### Which of the crystals that contain zinc reaches the wanted volume per atom

Which of 10 crystals that contain zinc reaches a volume per atom of 14.303 Å³, within 0.500 Å³? To answer this, the volume per atom is computed with MACE-MPA-0+D3(BJ) in MACE for one candidate at a time.

For all candidates the mean atomic mass is known in advance, as the following table shows.

| candidate | mean atomic mass (u) |
|---|---|
| Zn2GaIn3O8 (R-3m) | 48.07 |
| MgZn3O4 (Pm) | 35.56 |
| ZnSnO2 (Pm) | 54.02 |
| Zn3Se2S (Cmc2_1) | 64.36 |
| Zn2SbI (P3m1) | 94.86 |
| Zn5TeC2 (P-62m) | 59.82 |
| ZrZnO3 (R3c) | 40.92 |
| CaZnO2 (P-4m2) | 34.36 |
| ZnSnAsP (Cc) | 72.50 |
| Na2ZnSnSe3S (Cm) | 62.38 |

Since, among crystals that contain zinc, the volume per atom has mostly been larger where the mean atomic mass is higher, the workflow takes this into account when choosing the next candidate. The first candidate is Zn5TeC2, whose volume per atom comes out as 16.719 Å³. Since the result lies above the target, a crystal with a lower mean atomic mass is taken next: ZnSnO2, at 54.02 u, which gives 14.475 Å³. Since the result lies within the tolerance around the target of 14.303 Å³, this crystal is the one sought, and the search is complete.